Calculations with PBEsol in VASP are used to find, among 15 crystals that contain lithium, one whose elastic constant C44 equals 76 GPa within 3 GPa. One candidate is calculated at a time.

For reference, the volumes per atom of the candidates, taken from earlier calculations, are as follows.

```
candidate,volume per atom (Å³)
LiSbSe2 (R-3m),22.4
Li2InPt (F-43m),15.6
LiMgPdSn (F-43m),16.6
LiMgAs (half-Heusler),19.4
LiAg (I4_1/amd),15.5
Li2AgAu (Heusler),14.6
LiBr (zinc blende),24.5
LiInPt2 (P4/mmm),15.3
BaLiAs (P-6m2),26.4
Li2GaIr (F-43m),12.9
LiIn2Pd (Heusler),17.3
LiBiBr6 (R-3),28.4
LiGa2Pt (Heusler),14.1
LiPN2 (I-42d),9.3
LiCd2Pt (Heusler),16.8
```

Earlier results for crystals that contain lithium show that those with a larger volume per atom mostly have a lower elastic constant C44. This guides the choice of the next candidate. For LiBr, the first crystal calculated, the elastic constant C44 is 9 GPa. Since the result is below target, LiInPt2 is chosen for its smaller volume per atom of 15.3 Å³. It gives 77 GPa. This value lies within the tolerance, which identifies the crystal sought. The search stops after two runs.